## Finding the pressure that gives CaO (rock salt) the wanted melting point

At which pressure does the melting point of CaO (rock salt) reach 3838.54 K, within 50.00 K? I answer this question with r2SCAN calculations in VASP. A machine-learned potential gave a first melting point, which was then corrected to r2SCAN. The settings at which I am able to carry out runs are 0, 4, 8 and 12 GPa.

The first run, at 0 GPa, gives 2945.19 K. My first run used a setting at the end of the range, and its value came out too low. Only settings on one side remain, so I try 4 GPa next, which gives 3415.28 K.

If I draw a straight line through the last two results, it meets the target near 7.6 GPa. I run the closest available setting, 8 GPa, and obtain 3810.57 K. The result is close enough to the target, so I end the search after three runs.